At which pressure does the density of TiNiSi4 (Amm2) reach 4.73 g/cm³, within 0.01 g/cm³? Calculations with r2SCAN in VASP are used to find out. Only the settings 0, 2, 4 and 8 GPa can be computed.

Starting at 0 GPa, the calculation returns 4.58 g/cm³. The current result is too low, and pressure raises the density. This points to 2 GPa as the next setting. The run there gives 4.65 g/cm³. The last two runs, joined by a straight line, meet the target near 4.3 GPa. Of the available settings, 4 GPa is closest. It gives 4.73 g/cm³. This meets the tolerance. The search is complete.